Which biaxial strain in the (001) plane gives YScInN3 (Imm2) a density of 6.36 g/cm³, to within 0.01 g/cm³? We find out by calculating with PBEsol in GPAW 26.7.0. The settings we can actually compute are -2.4, -1.6, -0.8 and 0 %, and that is the full list.

Running first at -0.8 %, we get 6.43 g/cm³.

Right now we are too high. Here the physics helps: stretching a crystal usually lowers its density. That points us to 0 %, which gives 6.36 g/cm³. This one lands close enough to 6.36 g/cm³, inside the tolerance, and the search ends.